This section asks which of 10 crystals that contain strontium reaches a minimum direct gap of 5.4 eV, to within 0.3 eV. Candidates are calculated one by one with HSE06@PBE in GPAW. Structural relaxation preceded these calculations and was done with PBEsol.

The table below gives the known mean atomic mass for every candidate.

```
candidate  structure  mean atomic mass (u)
BaSrF4        P4/mmm                    50
BaSrIN           R3m                    91
Sr3AsN         Pm-3m                    70
Sr2TaAlS6       C2/m                    58
BaSrF4        P4/nmm                    50
BaSr3HF7        Amm2                    45
SrSi6N8         Imm2                    25
SrHfTa2O8         Cm                    63
SrTe2         I4/mcm                   114
Sr2GaSbO6      Fm-3m                    46
```

The choice of candidates rests on earlier results for crystals that contain strontium. In these, the minimum direct gap is mostly smaller where the mean atomic mass is higher. The search starts with BaSrIN, which gives 2.6 eV. Since the result is too low, SrHfTa2O8 is chosen next for its lower mean atomic mass of 63 u. It yields 5.4 eV. This crystal is therefore the one that was sought.